# A search among crystals of space group I-42d for a chosen longitudinal speed of sound

Which of 12 crystals of space group I-42d has a longitudinal speed of sound of 4.714 km/s, within 0.100 km/s? To find out, I calculated the longitudinal speed of sound of the candidates one at a time with r2SCAN in VASP.

Earlier calculations provide the volume per atom for all of the candidates, which I list here.

```
candidate,volume per atom (Å³)
MgTiN2,12.474
CdSnSb2,35.003
Cd2TeS,29.964
GaAgTe2,30.659
SiS2,22.278
CdSiAs2,23.965
InAgS2,24.588
CdSnAs2,28.404
MgSnAs2,27.621
TiCdN2,13.954
CdPbAs2,30.036
CdGeAs2,25.310
```

Earlier results for crystals of space group I-42d show that those with a larger volume per atom mostly have a lower longitudinal speed of sound. I used this to guide the choice of candidates.

The first candidate was CdSnAs2, for which the longitudinal speed of sound came out as 4.020 km/s. To bring the value up, the next crystal needed a smaller volume per atom. I took CdGeAs2, with 25.310 Å³, and the result was 4.319 km/s. On a straight line through the two latest results, the target corresponds to a volume per atom of about 21.223 Å³. Among the remaining crystals, SiS2 is closest at 22.278 Å³. It gave 5.115 km/s. The last two results, taken on a straight line, point to a volume per atom of about 23.805 Å³. With 23.965 Å³, CdSiAs2 comes nearest of the remaining candidates, and its result was 4.784 km/s. This crystal is therefore the one sought, found after four runs.